The task in this exercise is to find the thickness of a film with (110) faces that brings the mean nearest-neighbour distance of NiCu (P4/mmm) to 2.429 Å, to within 0.003 Å, using r2SCAN as implemented in the unnamed plane-wave code. Calculations are available only at the following settings: 3.4, 6.9, 10.3 and 13.8 Å.

Starting at 13.8 Å, the calculation yields 2.448 Å. Our first choice was an extreme setting, and it produced a value that is too high. Only one side of the range is left to search. Running 10.3 Å gives 2.443 Å. The direction was right, the distance too short. Going on to 3.4 Å yields 2.389 Å. The results at 3.4 Å and 10.3 Å bracket the target. At 6.9 Å, in between, we obtain 2.428 Å. That value lies close enough to the target of 2.429 Å, and the search stops after four runs.

Below, the runs just described are set out in the order they were performed.

```
thickness (Å),mean nearest-neighbour distance (Å)
13.8,2.448
10.3,2.443
3.4,2.389
6.9,2.428
```